We calculate the minimum direct gap of 9 crystals that contain arsenic one after another, with PBE+D3(BJ) in GPAW 26.7.0, until one lands within 0.08 eV of 0.87 eV. Earlier calculations give the mean nearest-neighbour distance of each candidate:

```
candidate	mean nearest-neighbour distance (Å)
In3AsP2 (P3m1)	2.561
BAsO4 (I-4)	1.519
Ga2AsP (Pmn2_1)	2.397
As2Te3 (C2/m)	2.745
Al3AsP2 (P3m1)	2.377
Ga3AsP2 (P3m1)	2.390
Ga2AsP (P3m1)	2.403
Al4GaAs5 (Imm2)	2.457
AlInAsP (Pmm2)	2.484
```

The choice follows a trend seen in earlier results for crystals that contain arsenic. Those with a larger mean nearest-neighbour distance mostly have a smaller minimum direct gap. The candidate In3AsP2 goes first and gives 0.21 eV. Since the value is too low, we choose Ga2AsP (P3m1), whose mean nearest-neighbour distance is smaller at 2.403 Å. Its result is 0.85 eV. That is within the tolerance, so this crystal is the one sought. The search stops here.